# Search of films that contain nitrogen for a target ionisation energy

Candidates: 14 films that contain nitrogen. The ionisation energy of each is calculated in turn with PBE in Quantum ESPRESSO until one reaches 3.929 eV within 0.090 eV. Mean nearest-neighbour distance for each candidate, from earlier calculations:

```
candidate        crystal structure                     film  mean nearest-neighbour distance (Å)
YSc2GaN4(110)                    –  10 Å, Ga at the surface                                2.163
Sc3InN4(010)                  C2/m                    8.1 Å                                2.152
InN(110)               zinc blende                    8.9 Å                                2.136
Y2ScInN4(11-20)               R-3m                    6.8 Å                                2.157
ScN(001)                 rock salt                    9.0 Å                                2.189
Y2Sc2InN5(110)              I4/mmm                    9.5 Å                                2.253
YSc2AlN4(11-20)                R3m                    8.0 Å                                2.029
YSc2In2N5(110)                C2/m                    9.4 Å                                2.151
ZnSnN2(11-20)                  R3m                    5.1 Å                                1.981
GaAlN2(11-20)                 P3m1                    9.5 Å                                1.877
Si2GeN4(010)                P2_1/m                    7.5 Å                                1.716
SrSnN2(100)                 P4/nmm                    8.0 Å                                2.185
Sc4InN5(001)                  I4/m                    9.1 Å                                2.206
Ti2N2O(010)                     Cc                    7.7 Å                                1.880
```

Earlier results for films that contain nitrogen show that a larger mean nearest-neighbour distance mostly goes with a lower ionisation energy. This guides the choice among films that contain nitrogen. Y2ScInN4(11-20) is calculated first. Its ionisation energy is 3.594 eV. The last value is too low. Moving to a smaller mean nearest-neighbour distance, the next candidate is InN(110), with 2.136 Å. It gives 5.160 eV. To bring the value down, a crystal with a larger mean nearest-neighbour distance is taken: Sc3InN4(010), at 2.152 Å. Its result is 3.785 eV. The result is below the target, so the next candidate has a smaller mean nearest-neighbour distance: YSc2In2N5(110), at 2.151 Å. It gives 3.966 eV. This is the crystal sought, and the search ends.